Goal: a volume per atom of 11.97 Å³ (within 0.02 Å³) for ZrHfCN (R3m), to be reached by adjusting the biaxial strain in the (10-10) plane. All runs used CHGNet 0.3.0 in the chgnet package. The runs were limited to -3.6, -2.4, -1.2 and 0 %. No other settings were possible.

Run 1 was made at 0 % and gave 12.39 Å³. So far the result was too high. It is known that stretching a crystal usually gives it more volume. On that basis -1.2 % was chosen next. It gave 12.26 Å³. A straight line through the last two runs reached the target at about -3.9 %. The nearest available setting was -3.6 %, which gave 11.98 Å³. That met the target within the tolerance. The search was closed after three runs.